We seek the biaxial strain in the (001) plane at which MgZn2O3 (I-4m2) attains a volume per atom of 11.922 Å³, within 0.010 Å³, using PBEsol calculations in VASP 6.6.1. Calculations are, however, available only at -2.4, -1.2, 0, +1.2 and +2.4 %, so the answer must be drawn from these settings alone.

Starting at +1.2 %, one obtains 11.896 Å³. It is known that stretching a crystal usually gives it more volume. As the result obtained so far is too low, the search moves accordingly to +2.4 %, where the value is 11.929 Å³.

As this is within the tolerance of the target, the search is complete, having required two runs in all. An interpolation between the calculated points puts the exact value of 11.922 Å³ at roughly +2.15 %.